### Tuning the mean nearest-neighbour distance of WMoSe2S2 (single layer) by biaxial strain in its plane

Goal: find the biaxial strain in its plane at which the mean nearest-neighbour distance of WMoSe2S2 (single layer) equals 2.4418 Å to within 0.0007 Å. Method: PBEsol calculations in VASP. The available settings are -0.8, 0, +0.8 and +1.6 %. Values between them cannot be run.

We start at 0 %. The result is 2.4331 Å. At this point the result is too low. It is known that stretching a crystal usually moves its atoms apart. Applying this, the next setting is +1.6 %, and the run gives 2.4420 Å. The run at +1.6 % gives 2.4420 Å and meets the target. In total, two runs were made. An interpolation between the runs places exactly 2.4418 Å at about +1.564 %.